This search asks which of 10 crystals of space group Pmm2 that contain silicon reaches a mean nearest-neighbour distance of 2.723 Å, within 0.009 Å. We use PBE in VASP and calculate one candidate at a time.

To guide the search, we can use the mean atomic mass of each candidate, which is already known and given in the table.

```
candidate,mean atomic mass (u)
Zr2TiNbSi4,54.4
ZrHf3Si4,92.4
Ti2NbMoSi8,42.4
Hf2SiC,99.3
TiV2MoSi8,39.2
HfTa2NbSi4,93.2
Si2GeC,35.2
Zr2TiTaSi4,65.5
Zr2TiVSi4,49.2
Zr2PdPtSiGe,97.4
```

To choose among the candidates, we relied on a trend seen in earlier results for crystals of space group Pmm2 that contain silicon: a higher mean atomic mass mostly goes with a larger mean nearest-neighbour distance.

The first candidate is Zr2TiVSi4, and its mean nearest-neighbour distance comes out as 2.599 Å. That is too low. The next candidate should have a higher mean atomic mass, so we choose Zr2TiTaSi4, with 65.5 u, and obtain 2.638 Å. We need to bring the value up, so the next crystal should have a higher mean atomic mass. We pick ZrHf3Si4 (92.4 u) and get 2.717 Å. This crystal is therefore the one we set out to find, with 2.723 Å as the target, and no further candidates needed checking.